We want to find, among 9 films with (100) faces, a crystal with an ionisation energy of 5.7 eV, allowing 0.1 eV either way. The ionisation energy is calculated one candidate after another with rSCAN in VASP. We start from structures that had already been relaxed with PBE. For each candidate, the band gap has been calculated before, and we gather these values in the table below.

```json
[
  {"candidate": "Si2SnC3(100)", "crystal structure": "Imm2", "film": "9.7 Å", "band gap (eV)": 0.50},
  {"candidate": "YInN2(100)", "crystal structure": "P4/nmm", "film": "8.6 Å", "band gap (eV)": 0.15},
  {"candidate": "Na5SrCaP3(100)", "crystal structure": "I-4m2", "film": "9.9 Å", "band gap (eV)": 0.23},
  {"candidate": "Zr2Ti2SeO7(100)", "crystal structure": "–", "film": "8 Å, Se at the surface", "band gap (eV)": 2.77},
  {"candidate": "MgHg2Te2Se(100)", "crystal structure": "I-4m2", "film": "4.6 Å", "band gap (eV)": 1.46},
  {"candidate": "HfTiO4(100)", "crystal structure": "I-4m2", "film": "7.8 Å", "band gap (eV)": 3.31},
  {"candidate": "SnSiO4(100)", "crystal structure": "P2_1", "film": "9.3 Å", "band gap (eV)": 2.98},
  {"candidate": "Pb5Se4S(100)", "crystal structure": "Immm", "film": "8.7 Å", "band gap (eV)": 1.37},
  {"candidate": "Al3SbAs2(100)", "crystal structure": "I-4m2", "film": "6.3 Å", "band gap (eV)": 0.15}
]
```

The search is guided by a trend seen in earlier results for films with (100) faces. In these, the ones with a larger band gap mostly have a higher ionisation energy as well.

First we calculate Si2SnC3(100) and obtain an ionisation energy of 5.3 eV. Since the result is too low, we choose Pb5Se4S(100), whose band gap of 1.37 eV is larger. The calculation gives 5.0 eV. The step to Pb5Se4S(100) went against the rule of thumb and away from the target. The band gap alone does not settle the matter, so we go on. Since the result is too low, we choose MgHg2Te2Se(100), whose band gap of 1.46 eV is larger. The calculation gives 5.7 eV. With this result the search ends, since the crystal matches the target of 5.7 eV.